**Tuning the volume per atom of AlAs (zinc blende) through the pressure**

The aim of this part is to find the pressure at which the volume per atom of AlAs (zinc blende) reaches 21.673 Å³, to within 0.080 Å³, using PBE+D3(BJ) calculations in Quantum ESPRESSO. Only the settings 0, 2, 4 and 6 GPa were available for the runs.

I started with a run at 2 GPa, which gives 22.209 Å³.

Physics gives a clear hint here: pressure lowers the volume per atom. With the value too high, the next setting to try was 4 GPa, and it produced 21.695 Å³.

This value is sufficiently close to the target, and so no further runs were needed.